Calculations with r2SCAN+D3(BJ) in VASP are used to determine the pressure at which the band gap of GaAgH4O4 (P2/m) equals 1.45 eV, within a tolerance of 0.01 eV. The calculations use structures that had previously been relaxed with PBE+D3(BJ). Only the settings 0, 1, 2 and 3 GPa can be used in the calculations.

Starting at 0 GPa, the value comes out as 1.34 eV. An extreme setting was tried first. Its result falls short of the target, which leaves settings on one side only. Next: 1 GPa, with 1.38 eV. According to a straight line through the last two points, the target lies at roughly 2.8 GPa. At 3 GPa, the nearest available setting, the value is 1.45 eV. This agrees with the target of 1.45 eV within the tolerance, which concludes the search after three runs.